## Search over pressure for the target lattice parameter a of Ga4C (P-43m)

At which pressure does the lattice parameter a of Ga4C (P-43m) reach 4.195 Å, within 0.006 Å? We answer this with PET-OMAD-S calculations in UPET 0.3.1. We can run calculations only at 0, 2, 4, 6 and 8 GPa.

At 6 GPa, the first calculation yields 4.169 Å. The value so far is too low. Since pressure usually shortens the lattice parameters, the search moves to 4 GPa, which gives 4.194 Å. The target of 4.195 Å is met within the tolerance, so no further run is needed.